### Target in-plane Young's modulus in single layers

The aim is to find which of 13 single layers has an in-plane Young's modulus of 96.88 N/m, within 8.00 N/m. The in-plane Young's modulus is calculated for one candidate at a time with PET-OMAD-S in UPET 0.3.1. Earlier calculations provide the mean nearest-neighbour distance of all candidates. They are collected in the table below.

| candidate | mean nearest-neighbour distance (Å) |
|---|---|
| SbAsTe2Se | 2.8664 |
| BN | 1.4454 |
| LiAlCl4 | 2.3332 |
| AlN | 1.8014 |
| Si | 2.2393 |
| TaNbW2S8 | 2.4168 |
| PbBr2 | 3.0281 |
| WO2 | 2.0347 |
| P | 2.2279 |
| BSb | 2.1376 |
| GaN | 1.8392 |
| InSbTe3 | 2.9558 |
| Bi4Te3Se2S | 2.9555 |

The candidates are single layers. For such single layers, earlier results link a larger mean nearest-neighbour distance with a lower in-plane Young's modulus in most cases. The choice relies on this link.

Starting with BN, the result is 260.91 N/m. The value exceeds the target, so the search moves to a larger mean nearest-neighbour distance. TaNbW2S8, at 2.4168 Å, gives 97.61 N/m. With this result the target of 96.88 N/m is met, and the search stops after two runs.